Using PBE in the unnamed code, we search for the biaxial strain in the (0001) plane that gives CoNiRuSi6 (P3m1) a density of 5.260 g/cm³, within a tolerance of 0.008 g/cm³. In this set of calculations, runs are possible at -1.5, -0.75, 0, +0.75 and +1.5 % and nowhere in between.

The first run, at 0 %, gives 5.195 g/cm³. The current value is too low. From physics, stretching a crystal usually lowers its density, so the search moves on to -0.75 %. The result is 5.229 g/cm³. From a linear estimate, the target should lie near -1.43 %. The closest setting available is -1.5 %, giving 5.258 g/cm³. This lands close enough to 5.260 g/cm³, and we stop.